# Finding the biaxial strain in the (001) plane at which SiGeSnN4 (Cm) reached a chosen in-plane stress

For SiGeSnN4 (Cm), we looked for the biaxial strain in the (001) plane at which the in-plane stress was -5.253 GPa, give or take 0.500 GPa. We ran PET-OMat-S+D3(BJ) in UPET at one setting after another. We restricted ourselves to -1, -0.5, +0.5 and +1 %, because no calculations could be carried out at any other setting.

Our first run was at +0.5 %. It gave 2.727 GPa. We were too high at this stage. Since more stretching needs more tensile stress, we moved to -1 %, on the side that should correct this. That run gave -5.570 GPa. This was within the tolerance, so the search stopped here. For reference, interpolation between the runs suggested that exactly -5.253 GPa lay at about -0.943 %.